At which pressure does the lattice parameter c of Ag2PdO2 (Immm) reach 9.843 Å, within 0.020 Å? Calculations with r2SCAN in VASP answer this. The choice is limited to 0, 2, 4 and 8 GPa, since runs are possible only there.

A first run at 0 GPa yields 9.934 Å. So far the result is too high, and pressure usually shortens the lattice parameters. The search therefore continues with 4 GPa, giving 9.751 Å.

Through the last two results, a straight line meets the target at about 2.0 GPa, so the next run is at 2 GPa. It gives 9.833 Å. The search therefore ends, since the result is within the tolerance.